Screening films with (111) faces by electron affinity

Goal: an electron affinity of 3.72 eV, to within 0.20 eV. The candidates are 12 films with (111) faces. PBEsol calculations in Quantum ESPRESSO 7.5 are run for one at a time. Earlier calculations give the band gap of each candidate. The table lists them.

| candidate | crystal structure | film | band gap (eV) |
|---|---|---|---|
| Ge4F(111) | – | 13 Å, H-capped, F at the surface | 0.172 |
| Si3H(111) | – | 9 Å, H-capped, H at the surface | 1.008 |
| Sr3H2F4(111) | – | 10 Å, H at the surface | 4.368 |
| Mg2Sn(111) | antifluorite | 3.9 Å | 0.374 |
| Li2S(111) | antifluorite | 9.9 Å | 3.586 |
| Ge3Br(111) | – | 10 Å, H-capped, Br at the surface | 0.188 |
| Cu2O(111) | Pn-3m | 9.7 Å | 0.580 |
| SrF2(111) | fluorite | 10.0 Å | 6.468 |
| CaBrCl(111) | – | 8 Å, Br at the surface | 4.877 |
| Ge(111) | diamond | 6.6 Å, H-capped | 0.656 |
| Na3AgO2(111) | – | 13 Å, Ag at the surface | 0.157 |
| Sr3Cl2F4(111) | – | 10 Å, Cl at the surface | 5.383 |

A rule from earlier results applies to films with (111) faces. Those with a larger band gap mostly have a smaller electron affinity. So the band gap guides the choice.

1. We start with Na3AgO2(111). The result is 4.32 eV.
2. That is too high. So a crystal with a larger band gap comes next: Si3H(111), whose band gap is 1.008 eV. It gives 3.80 eV.

That is close enough to 3.72 eV. The search ends after two runs.